Search over biaxial strain in the (0001) plane for a chosen minimum direct gap of ScGaN2 (R-3m)

Question: at which biaxial strain in the (0001) plane does the minimum direct gap of ScGaN2 (R-3m) reach 4.142 eV, within 0.020 eV? Answered with GLLB-SC calculations in GPAW. Before the calculations, each structure was relaxed using PBE. Only the settings -1, -0.5, 0, +0.5 and +1 % are open for runs.

First run at 0 %: 3.951 eV. Below target. To find the direction, a second run at -0.5 %: 4.049 eV. Drawing a straight line through the last two results gives about -0.97 %. -1 % is the nearest setting and yields 4.139 eV. That lies close enough to the target of 4.142 eV, and the search stops here after three runs.